At which biaxial strain in the (001) plane does the density of La2Sb (I4/mmm) reach 6.87 g/cm³, within 0.01 g/cm³? Calculations with PET-OMAD-S in UPET 0.3.1 answer this. Runs could be performed at -0.8, 0, +0.8 and +1.6 % and at no other settings.

To begin with, a run at -0.8 % gives 7.04 g/cm³.

The value so far was too high. Since stretching a crystal usually lowers its density, the next run moved to +0.8 %, which gave 6.91 g/cm³.

By a linear estimate from the last two runs, the target lies at about +1.29 %. At +1.6 %, the nearest setting available, the value is 6.87 g/cm³.

That result is within the tolerance, and no further runs were needed.

Listed below, in order of execution, are all the runs discussed so far.

| strain (%) | density (g/cm³) |
|---|---|
| -0.8 | 7.04 |
| 0.8 | 6.91 |
| 1.6 | 6.87 |